## Finding the biaxial strain in the (0001) plane that gives Cd2SnPb2Te5 (R3m) a chosen density

This section describes a search: at which biaxial strain in the (0001) plane does the density of Cd2SnPb2Te5 (R3m) come to 7.30 g/cm³, within 0.01 g/cm³? The calculations were done with PET-OMat-S, using UPET 0.3.1. We can run the calculation at -1.5, -0.75, 0, +0.75 and +1.5 %, and at no other setting.

Our starting point is 0 %, which gives 7.19 g/cm³.

The result so far is too low, and stretching a crystal usually lowers its density. On that basis the search continues with −1.5 %, which returns 7.30 g/cm³. Since this is within the tolerance, we stop here.